This study addressed the thickness of a film with (110) faces required for a band gap of 1.73 eV in ZnSe (zinc blende), within 0.01 eV. The band gap was calculated with PBE using GPAW. Only the settings 6, 8, 10 and 12 Å were available for the calculations.

The starting point was 12 Å, with a result of 1.65 eV. An extreme setting was used first, and its result was too low. This left settings on one side only. Of these, 8 Å was calculated next, with a result of 1.85 eV. The target lay between the results at 8 Å and 12 Å, so the next run was made at 10 Å, between them. It gave 1.73 eV. This value fell within the tolerance, so the search was concluded after three runs.